Step by step: setting the volume per atom of Zn4CdSe5 (I-4m2) with the strain along [110] under uniaxial stress

Our goal is a volume per atom of 24.733 Å³ for Zn4CdSe5 (I-4m2), within 0.010 Å³, and the setting we can change is the strain along [110] under uniaxial stress. We find it by running PBE calculations in VASP 6.6.1. The settings available to us are limited to -0.8, 0, +0.8 and +1.6 %, so the search has to stay within these values.

We begin at 0 %. This first run gives 24.753 Å³. Let us use what we know from physics. The current value is too high, and stretching a crystal usually gives it more volume. That points us toward -0.8 %, and the calculation gives 24.703 Å³. The search ends without a matching setting. The target of 24.733 Å³ lies between the results for -0.8 % and 0 %, which are neighbouring settings, but neither result is within the tolerance. The closer of the two is 0 %, with 24.753 Å³. A straight line between the two results would reach the target at about -0.32 %.